We look for a crystal with a density of 2.08 g/cm³, give or take 0.20 g/cm³, among 14 crystals that contain sulfur. The density is computed for one candidate after another, with OFR2 in VASP.

The following table gives the known mean atomic mass of each candidate.

| candidate | structure | mean atomic mass (u) |
|---|---|---|
| Cu2HgSiS4 | I-42m | 60.50 |
| CdPb2SeS2 | P-3m1 | 111.65 |
| Zn6SeS5 | P3m1 | 52.63 |
| RuS2 | rutile | 55.06 |
| MgS | P6_3mc | 28.18 |
| AlGaAg2S4 | I-4 | 55.09 |
| Cd4SeS3 | Cm | 78.10 |
| Mg5Se4S | Immm | 46.95 |
| TiS | NiAs type | 39.96 |
| Ba5Se4S | Immm | 103.46 |
| Cd4TeSeS2 | Cm | 90.04 |
| HgS | rock salt | 116.33 |
| Sc3Sb2S | P-3m1 | 68.41 |
| SiS2 | I-42d | 30.74 |

Among crystals that contain sulfur, a higher mean atomic mass has mostly gone with a higher density in earlier results. We use that to guide the choice.

1. First up is AlGaAg2S4, with a density of 4.36 g/cm³.
2. The value lies above the target, and MgS, whose mean atomic mass of 28.18 u is lower, is tried next. The result is 2.11 g/cm³.

With that, the crystal we were after is found, after two runs.